**The pressure at which Fe2NiSi (F-43m) reaches a given density**

At which pressure does the density of Fe2NiSi (F-43m) reach 7.969 g/cm³, within 0.030 g/cm³? Calculations with PBEsol in VASP 6.6.1 answer this. The choice of setting is limited to 0, 5, 10, 15 and 20 GPa.

The first run is at 0 GPa. It gives 7.651 g/cm³.

At this point the value is too low. The next setting follows from a known fact: pressure raises the density. So we take 10 GPa. This gives 7.977 g/cm³.

The result is close enough to 7.969 g/cm³. The search ends after two runs.